For HfSiO4 (P-6m2), the task is to locate the biaxial strain in the (10-10) plane that gives a strain normal to the plane of −1.4 %, with a tolerance of 0.3 %. The runs are done with PBEsol in CP2K. It is worth keeping in mind that the runs are limited to a fixed set of settings, namely -2, -1, +1 and +2 %.

The search begins at −2 %, where the value is 2.6 %.

As a crystal that is stretched in a plane usually gets thinner across it, and the present value is too high, the search moves towards +1 %. With this setting we obtain −1.3 %. This agrees with the target within the tolerance, which concludes the search.